The task is to identify, among 12 crystals of space group P-6m2 that contain nitrogen, one with a Young's modulus of 535.9 GPa within 20.0 GPa. Calculations with r2SCAN in the unnamed code are carried out for one candidate at a time.

The candidates and their volumes per atom, as known from earlier calculations, are summarised below.

```
candidate,volume per atom (Å³)
VW2N3,9.7
Sc5GaN6,13.0
CrMoCN,9.1
HfNb2VN4,10.4
NbMo3N4,10.2
Sc2GaN3,12.6
TaNb3N4,10.6
WN2,9.5
ZrTaNb2N4,10.9
Mo2AsN,12.9
NbMo2CN2,10.4
ZrNb3N4,11.0
```

Among crystals of space group P-6m2 that contain nitrogen, earlier results indicate that a larger volume per atom mostly goes with a lower Young's modulus. The selection of candidates is guided accordingly.

The search started from HfNb2VN4, for which the calculated Young's modulus is 466.5 GPa.

As the value is too low, the search moved to a smaller volume per atom, taking VW2N3 (9.7 Å³). The outcome was 544.7 GPa.

This crystal meets the requirement, and the search is accordingly closed.